Worked example: choosing among crystals that contain tin by minimum direct gap

Using PBE calculations in VASP, one crystal at a time, we look among 9 crystals that contain tin for a minimum direct gap of 0.564 eV, within 0.100 eV. The table below lists, for each candidate, the volume per atom obtained in earlier calculations.

```
candidate   structure  volume per atom (Å³)
MgSi2SnO7          C2                  11.6
HfSnS4           Imma                  24.1
SnO2             Pbca                  13.2
In2Sn2O7        Fd-3m                  12.7
Ba3ZrSn2O9     P4/mmm                  14.8
NaScSn2O6       I-42m                  12.5
CdSi2SnO7          C2                  12.4
BaSnO2           P4mm                  19.5
Ta2Sn2O7        Fd-3m                  14.0
```

Earlier results for crystals that contain tin show that volume per atom and minimum direct gap mostly move in opposite directions, so that a larger volume per atom tends to go with a smaller value of minimum direct gap. We use this to guide the choice among the candidates.

1. We start with In2Sn2O7, for which the calculation gives 0.264 eV.
2. The value lies below the target, so the next candidate should have a smaller volume per atom. We take MgSi2SnO7, with 11.6 Å³, and obtain 3.302 eV.
3. A linear estimate from the last two points places the target at a volume per atom of roughly 12.6 Å³. We therefore take NaScSn2O6 (12.5 Å³), the nearest of those left, and obtain 1.558 eV.

Having completed three runs, we can state the outcome of the exercise. The rule of the search, read against the results obtained, requires a volume per atom between 12.5 Å³ and 12.7 Å³ if the crystal is to reach 0.564 eV. Since none of the remaining candidates has a volume per atom in that range, the search stops here without a match, the nearest result being 0.264 eV for In2Sn2O7.